Which of these 12 crystals of space group R-3 has a minimum direct gap of 2.509 eV, to within 0.100 eV? To find out, we calculate the minimum direct gap for one candidate at a time, using PBEsol in VASP.

Before we begin, it helps to look at the formation energy of each candidate. The values come from earlier calculations and are shown below.

| candidate | formation energy (eV/atom) |
|---|---|
| Li16Ta2As8O | -0.76 |
| TiZnBr6 | -1.12 |
| Ba2CdB6O12 | -2.56 |
| LuSbO3 | -2.43 |
| LaMg2SbO6 | -2.51 |
| TiGeO3 | -2.37 |
| La2MgTiO6 | -3.39 |
| InAg6AuS4 | 0.04 |
| VAuO3 | -1.44 |
| CdSiO3 | -2.11 |
| TiMnO3 | -2.47 |
| Ca2ScBiO6 | -2.53 |

Earlier calculations on crystals of space group R-3 show a trend that guides our choice: crystals of this kind with a higher formation energy mostly have a smaller minimum direct gap.

Our first choice is TiZnBr6, and the calculation gives 1.236 eV.

Since the value is too low, a crystal with a lower formation energy is chosen next. This is CdSiO3, with -2.11 eV/atom, and it gives 2.562 eV.

This falls within the tolerance, so the search is complete after two runs, and this crystal is our answer.